Using PBEsol in Quantum ESPRESSO, we determined the thickness of a film with (100) faces required for the mean nearest-neighbour distance of Rb2S3 (Cmc2_1) to equal 2.545 Å within 0.001 Å. Runs are available at 3.7, 7.4, 11 and 14.7 Å and at no other settings.

An initial calculation at 3.7 Å returned 2.489 Å. An extreme setting was used for the first run, and its value fell short of the target. The remaining candidates therefore all lay to one side of it. Moving to 11 Å gave 2.545 Å. The result is within the tolerance, and no further runs were needed. In total the search took two runs.